### Target density of AlTlH4 (I4/mcm): search over the biaxial strain in the (001) plane

The density of AlTlH4 (I4/mcm) is to be brought to 5.148 g/cm³, within 0.010 g/cm³, by choosing the biaxial strain in the (001) plane. Calculations use PBE in ABINIT 10.8.3. Only the settings 0, +1.5, +3 and +4.5 % are available for calculation.

The first run, at +1.5 %, gives 5.246 g/cm³. The last result was too high. The relevant physical fact is that stretching a crystal usually lowers its density. Accordingly, +4.5 % was chosen next. This run gave 5.061 g/cm³. A straight line through the last two runs reaches the target at about +3.1 %. The nearest available setting is +3 %, which gives 5.151 g/cm³. The deviation from 5.148 g/cm³ is within the tolerance. In total, the search took three runs.